Candidates are calculated one after another until one has a maximum gap near the Fermi level of 1.968 eV, within 0.100 eV. The pool holds 12 point defects in crystals that contain scandium. The method is PBE in VASP.

Earlier calculations provide the distance to the site's neighbours for all candidates. The table gives them.

```json
[
  {"candidate": "Y2Sc2Al3N7", "crystal structure": "R-3m", "defect": "14.3% O", "mean distance to neighbours (Å)": 2.28},
  {"candidate": "ScAl2InO6", "crystal structure": "R3", "defect": "Sn-doped, cell of 40 atoms", "mean distance to neighbours (Å)": 2.10},
  {"candidate": "ScAl5N6", "crystal structure": "R32", "defect": "16.7% C", "mean distance to neighbours (Å)": 2.09},
  {"candidate": "ScAlO3", "crystal structure": "R32", "defect": "8.33% F", "mean distance to neighbours (Å)": 2.09},
  {"candidate": "ScN", "crystal structure": "zinc blende", "defect": "Ge-doped, cell of 32 atoms", "mean distance to neighbours (Å)": 2.57},
  {"candidate": "ScGaO3", "crystal structure": "R3c", "defect": "16.7% N", "mean distance to neighbours (Å)": 2.16},
  {"candidate": "LaSc2AlO6", "crystal structure": "R3", "defect": "Ga-doped, cell of 40 atoms", "mean distance to neighbours (Å)": 2.07},
  {"candidate": "Y2Sc3In2N7", "crystal structure": "Imm2", "defect": "Zr-doped, cell of 28 atoms", "mean distance to neighbours (Å)": 2.28},
  {"candidate": "ScGaIn2O6", "crystal structure": "R3", "defect": "Mo-doped, cell of 40 atoms", "mean distance to neighbours (Å)": 2.14},
  {"candidate": "Mg2ScGa3O8", "crystal structure": "Cm", "defect": "Pb-doped, cell of 28 atoms", "mean distance to neighbours (Å)": 2.22},
  {"candidate": "Y3ScO6", "crystal structure": "R3", "defect": "La-doped, cell of 30 atoms", "mean distance to neighbours (Å)": 2.45},
  {"candidate": "Sc2GaN3", "crystal structure": "P-3m1", "defect": "Zr-doped, cell of 24 atoms", "mean distance to neighbours (Å)": 2.24}
]
```

For point defects in crystals that contain scandium, the distance to the site's neighbours and the maximum gap near the Fermi level tend to move in opposite directions. A larger distance to the site's neighbours usually means a smaller maximum gap near the Fermi level. The search uses this pattern. First, Zr-doped Sc2GaN3 is calculated. It gives 0.700 eV. This is below the target. The next candidate should have a smaller distance to the site's neighbours. The choice is Sn-doped ScAl2InO6 (2.10 Å), which gives 2.894 eV. If the last two results are joined by a straight line, the target corresponds to a distance to the site's neighbours of roughly 2.16 Å. Among those not yet calculated, ScGaO3 with 16.7% N (2.16 Å) is nearest, and the result is 1.928 eV. This crystal meets the target of 1.968 eV. The search ends here.